The aim of this part was to find the biaxial strain in the (11-20) plane at which the volume per atom of TaSi2 (P6_222) reached 14.32 Å³, within 0.03 Å³. To answer this, calculations were run with PBE in VASP. For this question, the available settings were -2.25, -1.5, -0.75 and 0 %, and each run used one of these values.

The search began at 0 %, with a result of 14.67 Å³. At this point the value was too high. From physics, stretching a crystal usually gives it more volume. Following this, −1.5 % was run next and gave 14.33 Å³. This met the target of 14.32 Å³ within the tolerance, so the search was complete.